Aim of this experiment: find, among 11 crystals that contain palladium, one with a formation energy of -0.5251 eV/atom (tolerance 0.0300 eV/atom). Method: MACE-MPA-0 in MACE 0.3.16, one candidate after the other.

For each candidate, the volume per atom is known from previous calculations, as listed here.

<table>
<tr><th>candidate</th><th>structure</th><th>volume per atom (Å³)</th></tr>
<tr><td>NiPdSn</td><td>I4/mmm</td><td>16.4</td></tr>
<tr><td>CoNiPd2</td><td>Cm</td><td>13.4</td></tr>
<tr><td>Ni3Pd</td><td>Fm-3m</td><td>12.2</td></tr>
<tr><td>Sc4PdPt3Sb4</td><td>P-43m</td><td>21.6</td></tr>
<tr><td>MnFe4Co6Ni4Pd</td><td>Fmmm</td><td>11.7</td></tr>
<tr><td>MnPdPtRu</td><td>Pmmm</td><td>14.7</td></tr>
<tr><td>MnNi6Pd5</td><td>P4/mmm</td><td>13.1</td></tr>
<tr><td>FeCo2Ni3Pd2</td><td>Pm</td><td>12.4</td></tr>
<tr><td>CoNi2PdSi8</td><td>Cm</td><td>14.0</td></tr>
<tr><td>Co5Pd3SiGe3</td><td>P3m1</td><td>13.1</td></tr>
<tr><td>Pd3Pt3Si2Ge</td><td>P-6</td><td>15.0</td></tr>
</table>

Previous results for crystals that contain palladium suggest a rule we can use here: a larger volume per atom mostly comes with a lower formation energy. We pick candidates accordingly.

We start with Ni3Pd and obtain a formation energy of 0.1243 eV/atom.

The value exceeds the target. A candidate with a larger volume per atom is NiPdSn (16.4 Å³), and its result is -0.2988 eV/atom.

The result is above the target. We therefore choose a candidate with a larger volume per atom, namely Sc4PdPt3Sb4 (21.6 Å³), and obtain -1.1401 eV/atom.

Here the search is closed with a negative result. The wanted crystal, aimed at -0.5251 eV/atom, should have a volume per atom from 16.4 Å³ to 21.6 Å³, judging by the guiding rule and the data at hand. No untried candidate has a volume per atom there. Of all three runs, the one closest to the goal gave -0.2988 eV/atom for NiPdSn.